**Share of Pb replaced by Ta needed to reach a target volume per atom for SiGe4Pb3 (P-43m)**

Goal: find the share of Pb replaced by Ta at which SiGe4Pb3 (P-43m) has a volume per atom of 25.094 Å³ within 0.400 Å³, using r2SCAN calculations in the unnamed code. Sampling is restricted to 0, 33.3, 66.7 and 100 %, with nothing in between.

First run: 66.7 %, giving 25.923 Å³. That is too high, and one run does not show which way to go, so a second run follows at 100 %. It gives 24.130 Å³. Outcome: no setting qualifies. The target, 25.094 Å³, sits between the results for the adjacent settings 66.7 % and 100 %, and both miss the tolerance. Best is 66.7 %, at 25.923 Å³. A linear estimate places the target near 82 %.